### Determination of the pressure that gave Mg2ZnCdO4 (R-3m) the wanted mean nearest-neighbour distance

The task was to find the pressure at which the mean nearest-neighbour distance of Mg2ZnCdO4 (R-3m) reached 2.135 Å, within 0.003 Å. This was determined with PET-OMat-S calculations in UPET. Runs were possible only at 0, 5, 10 and 15 GPa.

Run one was done at 0 GPa and gave 2.177 Å.

The last result was too high. The next setting, 5 GPa, was chosen on the side indicated by the fact that pressure usually brings the atoms closer together. It gave 2.153 Å.

A straight line through the last two runs reached the target at about 8.8 GPa. The nearest available setting was 10 GPa, which gave 2.133 Å.

The tolerance was met, and the search ended here.